### Finding the strain along [001] under uniaxial stress at which MgSiN2 (I-42d) reaches a target band gap

Calculations with vdW-DF-cx in SIESTA 5.4.2 are used to find the strain along [001] under uniaxial stress at which the band gap of MgSiN2 (I-42d) equals 3.37 eV to within 0.01 eV. The crystal structures had been relaxed beforehand with PBE. Within this work, runs are possible at -1.6, -0.8, 0, +0.8 and +1.6 % and at no other settings.

At 0 %, the first run yields 3.41 eV. Since the value is too high and one run alone cannot show the direction, a second run follows at +1.6 %, giving 3.37 eV. With this value inside the tolerance, the search is complete after two runs.